**Screening of crystals with the Heusler structure that contain nickel for a chosen value of the entropy at 298 K**

I ask which of 14 crystals with the Heusler structure that contain nickel has an entropy at 298 K of 38.43 J/(K·mol of atoms), within 0.60 J/(K·mol of atoms), and calculate the entropy at 298 K one candidate at a time with PET-OMAD-S in UPET 0.3.1.

Each candidate's mean atomic mass is known in advance, as listed in the following table.

| candidate | mean atomic mass (u) |
|---|---|
| MgInNi2 | 64 |
| Sc2NiPd | 64 |
| MgNi2Sn | 65 |
| BeAlNi2 | 38 |
| TaInNi2 | 103 |
| LuNi2Sn | 103 |
| Al2NiCu | 44 |
| HfGaNi2 | 91 |
| Ni2AgSn | 86 |
| ZrInNi2 | 81 |
| HfNi2Sn | 104 |
| Al2NiRu | 53 |
| ZrNi2Sn | 82 |
| TiAlNi2 | 48 |

Among crystals with the Heusler structure that contain nickel, a higher mean atomic mass has mostly gone with a higher entropy at 298 K in earlier results, and I rely on this to choose among the candidates.

For the first candidate, MgInNi2, the calculation gives 32.92 J/(K·mol of atoms). The value lies below the target, so I select ZrNi2Sn, with a higher mean atomic mass of 82 u. I find 38.99 J/(K·mol of atoms). The calculation for ZrNi2Sn gives 38.99 J/(K·mol of atoms) and thus meets the target. In total, I needed two runs.